Crystals of space group I-4 screened for a target bulk modulus

We search 9 crystals of space group I-4 for one whose bulk modulus equals 80 GPa within 2 GPa. Each candidate requires a calculation with PET-OMAD-S, carried out in UPET 0.3.1.

The table below lists the volume per atom of every candidate, taken from earlier calculations.

```
candidate   volume per atom (Å³)
GaCuSiSe4                   22.6
Ca2WMoO8                    12.8
GaInAg2Te4                  31.6
LaYV2O8                     12.5
Ge5SnPb4                    31.0
ZnAg2GeTe4                  29.8
Cd2SiGeP4                   21.5
In2CuAgTe4                  31.4
AlGa4P5                     20.2
```

Earlier results for crystals of space group I-4 show that those with a larger volume per atom mostly have a lower bulk modulus. This guides the choice of the next candidate.

The calculation for ZnAg2GeTe4, the first candidate, yields 47 GPa. The value is below the target, which points to a smaller volume per atom. Accordingly, AlGa4P5 (volume per atom 20.2 Å³) is calculated and gives 79 GPa. This crystal is therefore the one that was sought, and the search ends here.